Find the biaxial strain in the (11-20) plane at which MnSe (R-3m) has a mean nearest-neighbour distance of 2.593 Å, within 0.003 Å. The runs use PBEsol in the unnamed code. The search is restricted to -2, -1, 0, +1 and +2 %, since no other settings can be run.

We begin at 0 % and obtain 2.647 Å.

Because stretching a crystal usually moves its atoms apart, a result that is too high calls for -2 % next. It gives 2.595 Å. The result meets the target 2.593 Å within the tolerance, so no further run is needed.